Target: a uniaxial stress of -2.286 GPa for MnS2 (Pnnm), within 0.200 GPa. I vary the strain along [100] under uniaxial stress and calculate with SevenNet-l3i5, using SevenNet. The available settings are -1.5, -0.75, +0.75 and +1.5 %, and nothing in between.

I begin with +0.75 % and get 1.112 GPa.

The value so far is too high. Since more stretching needs more tensile stress, I moved to -0.75 %, which gave -1.204 GPa.

A linear estimate gives about -1.45 %. I take -1.5 %, the nearest setting, and get -2.410 GPa.

This is close enough to -2.286 GPa. The search ends after three runs.